Finding the pressure that gives TiTaAl2 (Pmmm) the wanted maximum zone-centre phonon frequency without LO shift

We need the pressure that brings the maximum zone-centre phonon frequency without LO shift of TiTaAl2 (Pmmm) to 305 cm⁻¹, within 1 cm⁻¹. Runs are made with SevenNet-0 in SevenNet. Results can be obtained only for 0, 1.5, 3 and 6 GPa.

Run 1 at 0 GPa gives 299 cm⁻¹.

Run one was made at an extreme setting and came out too low. That leaves settings on one side only. 1.5 GPa is next, with a result of 305 cm⁻¹.

That meets the target of 305 cm⁻¹ within the tolerance. No further runs are needed.